In this example we search among 12 crystals of space group Cm. The goal is a longitudinal speed of sound of 4.088 km/s, within 0.100 km/s. We run PET-OMAD-S calculations in UPET 0.3.1, one candidate after another.

Earlier calculations give the volume per atom of each candidate. The table below lists these values.

| candidate | volume per atom (Å³) |
|---|---|
| Si4Ge4SnC | 19.5 |
| Si2Ge3Pb | 24.2 |
| NaSiGeN3 | 11.4 |
| Ba2Mg4SbAs3 | 27.8 |
| Ge2SnS3 | 21.1 |
| Zn2Cd3HgTe6 | 32.1 |
| TaNbSb2 | 20.7 |
| YSc2AlGaIn3N8 | 11.5 |
| Zr3Hf3SiC2N3 | 13.1 |
| ZnCd4SeS4 | 24.1 |
| Si6Ge5Sn | 22.1 |
| TaSi3Ge2C2 | 14.2 |

We can use earlier results for crystals of space group Cm. In these, a larger volume per atom usually comes with a lower longitudinal speed of sound. So the volume per atom helps us choose.

The search starts at YSc2AlGaIn3N8. There the longitudinal speed of sound is 6.953 km/s. This result is too high. So we pick a crystal with a larger volume per atom. We choose ZnCd4SeS4, whose volume per atom is 24.1 Å³. It gives 4.151 km/s. This crystal is the one we wanted. The search ends after two runs.